# Searching crystals of space group Pm for a given mean nearest-neighbour distance

Here is the search for a mean nearest-neighbour distance of 2.41 Å, within 0.03 Å, among 11 crystals of space group Pm. Each candidate was calculated in turn with PBEsol in GPAW.

Below is the mean atomic mass of each candidate, which was known beforehand.

| candidate | mean atomic mass (u) |
|---|---|
| Mg2ZnCdSO3 | 38.31 |
| Mg2Hg2Te3Se | 113.95 |
| ZrHfGe2O8 | 45.25 |
| ZrZnAl2N4 | 33.32 |
| MgCd3Te2Se2 | 96.83 |
| Cu3AgPt2 | 114.78 |
| SiGeSn3 | 91.37 |
| PdPt2RuSi4 | 88.75 |
| HfSi4GeN8 | 33.97 |
| Pt8Si7Ge | 114.37 |
| Co3PtGe4 | 82.80 |

For crystals of space group Pm, previous results suggest that the mean atomic mass and the mean nearest-neighbour distance mostly rise together. Candidates with a higher mean atomic mass should therefore have a larger mean nearest-neighbour distance, and I chose on that basis. Co3PtGe4 came first and gave 2.35 Å. Too low, so I picked PdPt2RuSi4, whose mean atomic mass of 88.75 u is higher. Its result was 2.42 Å. That puts it within the tolerance, so I stopped the search with this crystal.